Finding a crystal with the wanted formation energy among crystals that contain molybdenum

Goal: find which of 10 crystals that contain molybdenum comes to a formation energy of -0.73 eV/atom, within 0.03 eV/atom. I ran r2SCAN+D3(BJ) in VASP 6.6.1, one candidate after another.

Earlier calculations already give the mean nearest-neighbour distance for all candidates. Here they are:

| candidate | structure | mean nearest-neighbour distance (Å) |
|---|---|---|
| WMoSe4 | Pm | 2.526 |
| Ta2ReMoS8 | Pmm2 | 2.420 |
| WMoSeS3 | P3m1 | 2.425 |
| Mo2Sn2Te5S3 | Pm | 2.614 |
| TaMoS4 | P-6m2 | 2.434 |
| WMoP2I2 | Pmc2_1 | 2.523 |
| NbMoTe2Se2 | P3m1 | 2.630 |
| MoTeSe | Pm | 2.625 |
| WMo2Te3Se3 | Cm | 2.595 |
| Mo2TeSeS2 | P3m1 | 2.482 |

In earlier results for crystals that contain molybdenum, the formation energy is mostly higher when the mean nearest-neighbour distance is larger. This trend guides the choice.

1. The first candidate is WMoP2I2, and its formation energy comes out as -0.03 eV/atom.
2. That is too high, so next is a crystal with a smaller mean nearest-neighbour distance: Ta2ReMoS8, with 2.420 Å. It gives -1.01 eV/atom.
3. Linear estimate: mean nearest-neighbour distance of about 2.449 Å. Nearest candidate left: TaMoS4 (2.434 Å), result -1.14 eV/atom.
4. For TaMoS4 the value went the wrong way despite its mean nearest-neighbour distance. The rule of thumb does not hold every time, and I carried on. To bring the value up I chose Mo2TeSeS2, with a larger mean nearest-neighbour distance (2.482 Å). It gives -0.74 eV/atom.

This crystal is the match, and the search is finished after four runs.